Candidates are taken from 14 crystals of space group Pnma and calculated one by one with UPET at the PET-OMat-S level, until one has a volume per atom within 0.90 Å³ of 16.85 Å³. The following table lists the known mean atomic mass of each candidate.

```json
[
  {"candidate": "NbIrGe", "mean atomic mass (u)": 119},
  {"candidate": "ZnBiS", "mean atomic mass (u)": 102},
  {"candidate": "Ni2Ge", "mean atomic mass (u)": 63},
  {"candidate": "YbH2", "mean atomic mass (u)": 58},
  {"candidate": "LaYO3", "mean atomic mass (u)": 55},
  {"candidate": "PdGe", "mean atomic mass (u)": 90},
  {"candidate": "RuGe", "mean atomic mass (u)": 87},
  {"candidate": "InPd2", "mean atomic mass (u)": 109},
  {"candidate": "Y3Ru", "mean atomic mass (u)": 92},
  {"candidate": "Ca3AsN", "mean atomic mass (u)": 42},
  {"candidate": "BaHfTe3", "mean atomic mass (u)": 140},
  {"candidate": "CsSnI3", "mean atomic mass (u)": 126},
  {"candidate": "LaInO3", "mean atomic mass (u)": 60},
  {"candidate": "FeMoP", "mean atomic mass (u)": 61}
]
```

Trend used for selection, valid for crystals of space group Pnma: a higher mean atomic mass usually goes with a larger volume per atom, according to earlier results.

For Y3Ru, the first candidate, the calculation gives 26.78 Å³. Too high. Next candidate with a lower mean atomic mass: Ni2Ge (63 u), result 11.90 Å³. Since the value is below the target, RuGe is chosen for its higher mean atomic mass (87 u). Result: 15.03 Å³. The result falls short of the target. The next choice, PdGe, has a higher mean atomic mass of 90 u and gives 16.63 Å³. The crystal sought has been found, after four runs.